We seek the strain along [001] under uniaxial stress at which BaCuRuAs2 (I-4m2) has a volume per atom of 21.802 Å³, to within 0.020 Å³. The volume per atom is calculated with SevenNet-0 using SevenNet. Consider only 0, +1, +2 and +3 %, since runs at any other setting are not possible here.

We begin at +1 % and obtain 21.694 Å³. The value so far is too low. Since stretching a crystal usually gives it more volume, the next setting is +2 %. It gives 21.768 Å³. We proceed further, to +3 %, because the previous step fell short. It gives 21.845 Å³. No available setting meets the tolerance. The target 21.802 Å³ falls between the results for +2 % and +3 %, which are adjacent settings. The closest result is 21.768 Å³, at +2 %. A straight line between the two results gives about +2.4 % for the target.